**Formation energy of Al2Ru (Fddd) as a function of share of Al replaced by Ga**

The target is a formation energy of −0.629 eV/atom for Al2Ru (Fddd), within 0.006 eV/atom. The setting to vary is the share of Al replaced by Ga. Each run uses TM in VASP. The available settings are 0, 25, 50 and 75 %, and no others.

The calculation at 25 % comes first. It gives −0.662 eV/atom. Too low, and one run gives no direction. A second run follows at 0 %. It gives −0.700 eV/atom. Draw a straight line through the last two results. It meets the target near 47 %. So the next run is at 50 %, which gives −0.630 eV/atom. This meets the target −0.629 eV/atom. No further runs are needed.

All runs described above are listed here in order.

\begin{tabular}{lr}
\hline
share replaced (\%) & formation energy (eV/atom) \\
\hline
25 & -0.662 \\
0 & -0.700 \\
50 & -0.630 \\
\hline
\end{tabular}